For 15 crystals that contain indium, PET-OMat-S+D3(BJ) calculations in UPET 0.3.1 determine the volume per atom one crystal at a time until one matches 11.13 Å³ within 0.80 Å³.

We already know the mean atomic mass of every candidate, as the following table shows.

```
candidate     structure  mean atomic mass (u)
In4Se3             Pnnm                  99.5
Ga3InTe4           P3m1                 104.3
In7Sb3As3P           P1                 101.8
InN            wurtzite                  64.4
GaInAg2Se4          I-4                  89.5
Al2GaInSb2P2         Cm                  68.0
GaInTeSe            R3m                  97.8
InS            P6_3/mmc                  73.4
Sc2GaIn2N5          R3m                  45.9
Ga5InP6              Cm                  54.1
Ga4InAs5           Imm2                  76.8
Sc2AlIn3N6         P2/m                  45.4
GaInP2            P-4m2                  61.6
GaIn2Sb2As         P3m1                 103.0
RbIn2AgBr8          P-1                  88.5
```

In earlier results, crystals that contain indium whose mean atomic mass is higher mostly show a volume per atom that is larger. The choice of candidates relies on this.

1. The search begins with GaInP2, which gives 22.78 Å³.
2. To bring the value down, the next candidate is Sc2GaIn2N5, with a lower mean atomic mass of 45.9 u. It gives 11.48 Å³.

This crystal meets the target, and the search ends.